# A target maximum atomic spin moment among crystals that contain magnesium

Which of 10 crystals that contain magnesium has a maximum atomic spin moment of 3.3 μB, within 0.2 μB? We calculate the maximum atomic spin moment for one candidate at a time with PBE+U in VASP 6.6.1.

Earlier calculations provide the volume per atom of every candidate. We collect them in the following table.

\begin{tabular}{lr}
\hline
candidate & volume per atom (Å³) \\
\hline
Cs3MgFe2F9 (P6\_3/mmc) & 16.6 \\
Mg2VAlO5 (Cc) & 10.9 \\
Eu2MgSi2B (Fddd) & 22.1 \\
MgVAg5O6 (P-31c) & 13.1 \\
Mg2Ta2VO8 (C2/c) & 11.7 \\
MgMn3CoO8 (R-3m) & 11.4 \\
K4MgFe3F12 (Cmmm) & 14.4 \\
MgVCuO4 (Cmcm) & 11.4 \\
Mg2FeMo2O8 (Cmce) & 12.3 \\
Mg2VMnF10 (P2\_1/c) & 13.0 \\
\hline
\end{tabular}

Previous results for crystals that contain magnesium point to a simple trend, in which those with a larger volume per atom mostly also have a larger maximum atomic spin moment. The choice of candidates follows this trend.

Mg2VMnF10 goes first, with a maximum atomic spin moment of 3.8 μB. The value is too high. Mg2FeMo2O8 has a smaller volume per atom, namely 12.3 Å³, so it comes next, giving 3.7 μB. That is too high, so next comes a crystal with a smaller volume per atom: MgMn3CoO8, whose volume per atom is 11.4 Å³. It gives 3.2 μB. This crystal meets the target of 3.3 μB within the tolerance, which ends the search after three runs.